Which of 12 crystals of space group P6_3/mmc that contain oxygen has a band gap of 3.26 eV, within 0.10 eV? The band gap is calculated with PBE in Quantum ESPRESSO 7.5 for one candidate at a time.

Candidates, with mean atomic mass as already known:

```
candidate	mean atomic mass (u)
Zn2Al2O5	29.4
GaAuO2	74.7
Zn4AlInO7	39.6
K2CO3	23.0
HgBiO2	110.4
CuScO2	35.1
Zn4GaInO7	42.9
Cs3IO	108.3
NaGaO2	31.2
MnPbO3	62.0
AlInO3	38.0
BaSnO3	60.8
```

For crystals of space group P6_3/mmc that contain oxygen, earlier results indicate that band gaps mostly fall as mean atomic masses rise. Candidates are chosen accordingly. BaSnO3 is calculated first: 2.50 eV. That is too low. Next comes a crystal with a lower mean atomic mass: Zn4AlInO7, at 39.6 u. It gives 1.23 eV. Against the rule of thumb, Zn4AlInO7 lies further from the target. So mean atomic mass does not decide alone. The search goes on. To bring the value up I chose K2CO3, whose mean atomic mass of 23.0 u is lower. Its result is 3.31 eV. This meets the target. Result: K2CO3, 3.31 eV, after three runs.